We look for the thickness of a film with (11-20) faces that brings the ionisation energy of Al2SbAs (R3m) to 5.29 eV. A deviation of 0.02 eV is allowed. The method is PBEsol, in GPAW 26.7.0. All structures had been relaxed with PBE first. That is a different method from the one used here. The available settings are 4.2, 6.3, 8.5 and 10.6 Å, and no others.

First run: 8.5 Å. Result: 4.97 eV. Too low, and one run gives no direction. A second run follows at 10.6 Å. It gives 4.89 eV. This moved away from the target. So we go to the other side, to 6.3 Å. The result is 4.99 eV. The last step helped, but more is needed. So the next run is at 4.2 Å. It gives 5.28 eV. This meets the target 5.29 eV. No further runs are needed.